Which of the films that contain magnesium has the required electron affinity

Target: an electron affinity of 4.162 eV, within 0.090 eV. Candidates: 8 films that contain magnesium. Method: PBE+rVV10L in VASP, one crystal per run. The structures used here were first relaxed with PBEsol. The tabulated values were then calculated on those fixed structures. From earlier calculations, the band gap of each candidate is already known:

| candidate | crystal structure | film | band gap (eV) |
|---|---|---|---|
| MgTiBi2O6(11-20) | R-3 | 11.3 Å | 2.0 |
| MgGeO3(0001) | R-3 | 18.3 Å | 3.8 |
| Mg2ZnO3(10-10) | P-3m1 | 5.2 Å | 1.3 |
| KMgBi(100) | – | 7 Å, K at the surface | 0.3 |
| MgSnN2(11-20) | R3m | 6.8 Å | 0.4 |
| KMg3Tl2Bi3(100) | – | 7 Å, Tl at the surface | 0.2 |
| MgZr2O5(001) | Cmcm | 10.4 Å | 3.7 |
| SrMg4PbC2O2(11-20) | – | 8 Å, Pb at the surface | 0.5 |

Earlier results for films that contain magnesium show that those with a larger band gap mostly have a smaller electron affinity. We use this to guide the choice of the next candidate.

We start with MgTiBi2O6(11-20). It gives 3.717 eV.

The result falls short, so we pick SrMg4PbC2O2(11-20), with a smaller band gap of 0.5 eV. Its result is 3.402 eV.

SrMg4PbC2O2(11-20) did not follow the rule of thumb and moved the result away from the target. We continue, keeping in mind that band gap is not the whole story. Since the value is too low, the next choice is KMgBi(100), whose band gap of 0.3 eV is smaller. It yields 3.316 eV.

With KMgBi(100), the value moved further from the target, which the rule of thumb did not predict. Band gap alone is not enough, so we keep searching. To bring the value up toward the target, we try a smaller band gap. KMg3Tl2Bi3(100), at 0.2 eV, gives 4.186 eV.

That result is within the tolerance, so this crystal is the one sought.